# A crystal with the wanted maximum atomic orbital moment among crystals that contain sulfur

Goal: find which of 10 crystals that contain sulfur has a maximum atomic orbital moment of 0.004 μB, within 0.001 μB. We calculate the maximum atomic orbital moment one candidate at a time with PBEsol+SOC in VASP. Before these calculations, another method, PBEsol, relaxes the crystal structures.

The table lists the maximum atomic spin moment of every candidate, taken from earlier calculations.

```
candidate  structure  max. spin moment of an atom (μB)
MgVS2           C2/m                               2.3
Ti3VS6           R-3                               1.5
Ba2SrRuS6        R-3                               1.2
Zr2HfVS8        C222                               1.0
MnS         wurtzite                               4.3
Mn4Se3S        P-43m                               4.2
SrMnSO6         P312                               2.6
MnHgSeS         P3m1                               4.2
Fe4Se3S3         R32                               0.6
Ti3MnS6          R-3                               2.8
```

Within crystals that contain sulfur, earlier results show that a larger maximum atomic spin moment mostly means a smaller maximum atomic orbital moment. The search relies on this rule for these crystals only. Starting candidate Ti3VS6. Result: 0.032 μB. Too high. We pick MnS with a larger maximum atomic spin moment of 4.3 μB and obtain 0.004 μB. The result meets the target of 0.004 μB, so this crystal is the answer.